# ZnCd2Te2S (Imm2): finding the biaxial strain in the (001) plane that gives a target density

The aim is to find the biaxial strain in the (001) plane at which the density of ZnCd2Te2S (Imm2) reaches 5.71 g/cm³, within 0.01 g/cm³. Calculations with LDA in VASP are used to answer this. Only the settings -2, -1, 0, +1 and +2 % were available for the runs.

The first run, at 0 %, gives 5.75 g/cm³.

At this point the result is too high. It is known that stretching a crystal usually lowers its density. This points the search toward +2 %, where the value is 5.69 g/cm³.

A linear estimate from the last two results places the target near +1.3 %, so the next run is at +1 %, the closest available setting. It yields 5.72 g/cm³.

That value is close enough to the target of 5.71 g/cm³, and no further runs are needed.

All runs are collected in the following table in the order in which they were carried out.

```
strain (%)	density (g/cm³)
0	5.75
2	5.69
1	5.72
```